### Dependence of the density of SiGe15 (Pm) on strain along [010] under uniaxial stress

At which strain along [010] under uniaxial stress does the density of SiGe15 (Pm) come to 5.025 g/cm³, within 0.006 g/cm³? The question is addressed by calculations with MACE-MPA-0, carried out in MACE. Because the runs were restricted to -4.5, -3, -1.5 and 0 %, intermediate settings are not considered here.

The first run, at 0 %, gives 4.985 g/cm³. As the result is too low and stretching a crystal usually lowers its density, the search moves to -1.5 %. That run gives 5.024 g/cm³. That value is acceptable, and the search is complete.